Finding the thickness of a film with (100) faces that gives a target mean nearest-neighbour distance for Li3PS4 (I-42m)

Calculations with PET-MAD-S 1.6 in UPET 0.3.1 were used to find the thickness of a film with (100) faces at which the mean nearest-neighbour distance of Li3PS4 (I-42m) is 2.1580 Å, within 0.0010 Å. There are no runs outside 5.5, 8.3, 11.1 and 13.9 Å, so intermediate settings cannot be checked.

The initial calculation at 8.3 Å gives 2.1538 Å. That is too low, and one run does not show which direction helps, so I ran 5.5 Å as well: 2.1384 Å. Reversing direction to 13.9 Å gives 2.1668 Å. Since 8.3 Å and 13.9 Å bracket the target, I ran 11.1 Å in between. Result: 2.1579 Å. The target was 2.1580 Å, and this result is within the tolerance, which ends the search.